The exercise asked at which biaxial strain in the (001) plane the in-plane stress of InP (zinc blende) reached −1.76 GPa, within 0.20 GPa. Calculations with PBE in VASP were used to answer it. Calculations were limited to the settings -2, -1, +1 and +2 %.

Starting at +2 %, we found 1.59 GPa. At this stage the value was too high. It is known that more stretching needs more tensile stress. The search therefore continued with +1 %, and the result was 0.82 GPa. From the last two runs, a linear estimate put the target at about −2.4 %. The nearest setting we could use was −2 %. It gave −1.80 GPa. With the result inside the tolerance around the target of −1.76 GPa, the search finished after three runs.

All runs from this exercise are collected in the following table in the order in which they were made.

```json
[
  {"strain (%)": 2, "in-plane stress (GPa)": 1.59},
  {"strain (%)": 1, "in-plane stress (GPa)": 0.82},
  {"strain (%)": -2, "in-plane stress (GPa)": -1.80}
]
```